Among 9 crystals that contain aluminium, the search is for a crystal with a formation energy of -0.733 eV/atom, within 0.060 eV/atom, and the candidates are taken one by one and calculated with PBE using VASP 6.6.1.

As a starting point, the table below collects the mean nearest-neighbour distance of each candidate, as obtained in earlier calculations.

```
candidate,structure,mean nearest-neighbour distance (Å)
MnAlSn,P4/nmm,2.6560
TiAl10W,P312,2.7747
Sc4Al3N7,C2/m,2.1192
InAlSb2,Pmm2,2.9528
Al5Cu3Ag2,C2/m,2.5187
Ti3V3Al2C4,P3m1,2.1714
Al3Rh,Cu3Au type,2.7394
LaScAl2O6,R32,1.9773
Nb3AlPtMo3,R3,2.5972
```

Earlier results for crystals that contain aluminium show that those with a larger mean nearest-neighbour distance mostly have a higher formation energy, and this trend guides the choice of candidates.

The search begins with MnAlSn, whose formation energy comes out as -0.081 eV/atom. With the value too high, the next choice is Al5Cu3Ag2, which has a smaller mean nearest-neighbour distance of 2.5187 Å and gives -0.123 eV/atom. Because the value exceeds the target, Sc4Al3N7 is tried next, since its mean nearest-neighbour distance of 2.1192 Å is smaller. It returns -1.525 eV/atom. The result lies below the target, so the next candidate should have a larger mean nearest-neighbour distance. This is Ti3V3Al2C4, whose mean nearest-neighbour distance is 2.1714 Å, and it yields -0.712 eV/atom. This crystal is therefore the one that was sought, and the search ends here.